Sought among 9 crystals of space group C2 that contain oxygen: an effective hole mass of 2.21 mₑ, within 0.04 mₑ. Candidates are calculated one at a time with LAK in VASP. Structures were relaxed beforehand with PBE. From previous calculations, the candidates have the following minimum direct gaps:

| candidate | minimum direct gap (eV) |
|---|---|
| Si2CO6 | 6.905 |
| ScB3O6 | 5.194 |
| Y2TaNbO8 | 4.475 |
| MgHfSi2O7 | 5.529 |
| Lu2TaNbO8 | 4.329 |
| SnSiO4 | 3.065 |
| TiSiO4 | 4.158 |
| LaB3O6 | 5.506 |
| InB3O6 | 4.206 |

In earlier results for crystals of space group C2 that contain oxygen, minimum direct gaps and effective hole masses mostly rise together: a larger minimum direct gap usually means a larger effective hole mass. This guides the choice.

Starting with Y2TaNbO8: effective hole mass 1.85 mₑ.

Since the result falls short, the next pick has a larger minimum direct gap: ScB3O6 at 5.194 eV, yielding 2.20 mₑ.

Close enough to 2.21 mₑ, so this is the crystal sought.